Adjusting the biaxial strain in the (001) plane to bring Fe4Co3Ni (Cmmm) to a target volume per atom

Search for the biaxial strain in the (001) plane that brings the volume per atom of Fe4Co3Ni (Cmmm) to 10.531 Å³, within 0.008 Å³, using LDA calculations in SIESTA 5.4.2. We are restricted to -1.5, -1, -0.5 and 0 %. Any other setting cannot be run.

Starting at 0 % gives 10.590 Å³. -1 % next, because the value is too high and stretching a crystal usually gives it more volume. Result: 10.484 Å³. The last two runs, joined by a straight line, meet the target at roughly -0.56 %. Using -0.5 %, the nearest available, gives 10.535 Å³. That meets the target of 10.531 Å³ within tolerance. No further runs needed.